Question: at what biaxial strain in the (110) plane does the density of FeAuPd6 (P4/mmm) reach 12.577 g/cm³, within 0.009 g/cm³? I answered this with EAM calculations in LAMMPS 22 Jul 2025. Only 0, +0.5, +1 and +1.5 % can be run, and nothing in between.

I began at 0 % and got 12.640 g/cm³. Current result: too high. Stretching a crystal usually lowers its density, so the correction points one way, and +1 % is the next run. It gives 12.522 g/cm³. From a linear estimate the target lies at about +0.53 %, so next is +0.5 %, the closest available. It gives 12.583 g/cm³. The target was 12.577 g/cm³, and this result is within the tolerance, which ends the search.

The full list of runs, in order of execution:

```
strain (%)  density (g/cm³)
0                    12.640
1                    12.522
0.5                  12.583
```